For BN (P-6m2), the pressure is varied until the mean nearest-neighbour distance equals 1.453 Å within 0.001 Å. Each run uses rVV10 in VASP. Runs are possible only at the following settings: 0, 2, 4 and 8 GPa.

The first run, at 4 GPa, gives 1.448 Å. With the result too low, the search turns to the side indicated by physics: pressure usually brings the atoms closer together. Accordingly, 2 GPa is run next and returns 1.450 Å. A straight line through the two latest results gives about -1.0 GPa. The nearest setting that can be used is 0 GPa. It gives 1.453 Å. That lies within the tolerance, so no further run is needed. Total: three runs.